For Ga8As3P5 (Pm) we search for the biaxial strain in the (100) plane that gives a minimum direct gap of 0.75 eV within 0.01 eV. Each run is a PBE calculation in VASP. The setup allows runs at 0, +0.5, +1 and +1.5 % and at nothing in between.

The first run, at 0 %, gives 0.89 eV. The first run sat at one end of the available range and came out too high, so only settings on one side remain. The next run uses +0.5 % and gives 0.88 eV. Going further in the same direction, we run at +1.5 % and obtain 0.74 eV. This is close enough to the target of 0.75 eV, and the search stops after three runs. The setting that would give exactly 0.75 eV lies, by interpolation, near +1.429 %.